We have 11 films that contain tin and want the one whose ionisation energy is 4.49 eV, give or take 0.10 eV. Using PBE in Quantum ESPRESSO, we compute the ionisation energy candidate by candidate.

From earlier calculations we already know the band gap of each candidate:

| candidate | crystal structure | film | band gap (eV) |
|---|---|---|---|
| SnPbTeSe(11-20) | R3m | 6.7 Å | 0.48 |
| TiSnO4(010) | Cmmm | 10.1 Å | 1.51 |
| Ge2SnTeSe2(11-20) | P3m1 | 4.2 Å | 1.03 |
| SiGeSn(010) | Cm | 8.4 Å, H-capped | 1.06 |
| Sn2Pb3SeS4(11-20) | R3m | 4.2 Å | 1.46 |
| CdSnSbP(11-20) | R3m | 8.7 Å | 0.52 |
| SrSnO3(100) | Pnma | 11.6 Å | 1.28 |
| Zr2SiSnO8(100) | I-4m2 | 6.8 Å | 2.37 |
| SnPb2S3(110) | I4/mmm | 11.9 Å | 1.16 |
| PbSnS2(110) | Pmc2_1 | 5.9 Å | 1.17 |
| Sn3N4(0001) | P6_3/m | 3.5 Å | 1.14 |

Among films that contain tin, a larger band gap mostly goes with a higher ionisation energy, according to earlier results. That helps us pick the next candidate.

1. We begin with SnPb2S3(110), which gives 4.35 eV.
2. Too low, so we move to a larger band gap and try SrSnO3(100) (1.28 eV), which gives 6.04 eV.
3. A linear estimate from the last two results points to a band gap of roughly 1.17 eV. The closest remaining candidate is PbSnS2(110), at 1.17 eV, which gives 4.50 eV.

So this is the crystal we wanted, and the search ends here.